The search covers 11 crystals of space group I4/mmm that contain oxygen. Density is calculated successively with PBEsol in VASP until a value within 0.10 g/cm³ of 9.10 g/cm³ is found.

Mean atomic mass is already known for each candidate:

| candidate | mean atomic mass (u) |
|---|---|
| Ba2CaTi4PbO12 | 45.3 |
| Mg3Pb2As2O2 | 74.4 |
| Ce2InO2 | 85.4 |
| Mg6HgO7 | 32.7 |
| KNaLa2Sn4O12 | 50.3 |
| Zn2CuO3 | 40.4 |
| Gd2SeO2 | 85.1 |
| Li2MgNb2O7 | 28.0 |
| KNa5Au2O2 | 58.0 |
| Gd2BiO2 | 111.1 |
| Ba3In2O6 | 67.1 |

Among crystals of space group I4/mmm that contain oxygen, a higher mean atomic mass has mostly gone with a higher density in earlier results, and the search uses this.

Candidate 1: Ba2CaTi4PbO12, result 6.17 g/cm³.

Too low. Next candidate with a higher mean atomic mass: Ce2InO2 (85.4 u), result 7.06 g/cm³.

Below target. A candidate with a higher mean atomic mass is taken: Gd2BiO2, mean atomic mass = 111.1 u, giving 9.12 g/cm³.

This crystal fits the search, which ends after three runs.